HfO2 (P2_1/c): setting the lattice parameter a by share of Hf replaced by Zr

Target: a lattice parameter a of 5.1864 Å ± 0.0030 Å for HfO2 (P2_1/c), by adjusting the share of Hf replaced by Zr. Calculations: BEEF-vdW, VASP. Runs are only possible at the settings 0, 25, 50, 75 and 100 %.

We start at 25 % and obtain 5.1589 Å.

The value is too low. With a single point the direction is unclear, so we try 75 %, which gives 5.1844 Å. This meets the target of 5.1864 Å within tolerance, and the search ends after two runs in total.